## On the strain along [110] under uniaxial stress required for a given density of LiPb (CsCl type)

This section seeks the strain along [110] under uniaxial stress that brings the density of LiPb (CsCl type) to 8.279 g/cm³ within 0.006 g/cm³, using a series of PBEsol calculations in GPAW. The set of settings at which calculations were possible is limited to -3.6, -2.4, -1.2 and 0 %.

Calculated at 0 %, the value is 8.245 g/cm³. Given that the present result is too low, and given that stretching a crystal usually lowers its density, the appropriate next setting is −2.4 %. It gives 8.327 g/cm³. A straight line through the preceding two runs meets the target at approximately −1.0 %. Since −1.2 % is the nearest setting available, the calculation is made there, giving 8.283 g/cm³. This lies within the tolerance around the target of 8.279 g/cm³, and the search ends after three runs.